Among 13 crystals that contain silicon, we look for a volume per atom of 27.92 Å³ within 0.50 Å³. Candidates are run one after another with GFN1-xTB in tblite 0.8.0. For guidance, the known mean atomic mass of every candidate is listed here.

| candidate | structure | mean atomic mass (u) |
|---|---|---|
| HfSi4GeN8 | P1 | 33.97 |
| Si4Ge5Sn | Cm | 59.42 |
| Si5Ge3C2 | I-4m2 | 38.23 |
| Si3Ge5 | P3m1 | 55.93 |
| SiGe4 | C2/m | 63.72 |
| TaSi4Ge5 | Cm | 65.64 |
| TiSi3C4 | P3m1 | 22.52 |
| Si2GeC | Pm | 35.20 |
| SiGe5C2 | P3m1 | 51.91 |
| Si3Ge2 | R-3m | 45.90 |
| Si5Ge5SnC | Cm | 52.86 |
| SiGe2 | P3m1 | 57.78 |
| SiGe3Sn4 | P3m1 | 90.10 |

Earlier results for crystals that contain silicon show that those with a higher mean atomic mass mostly have a larger volume per atom. This guides the choice of candidates.

First up is TaSi4Ge5: 22.85 Å³.

Below target, so we choose a higher mean atomic mass. SiGe3Sn4 (90.10 u) gives 28.09 Å³.

With this result, the crystal that was looked for is found after two runs.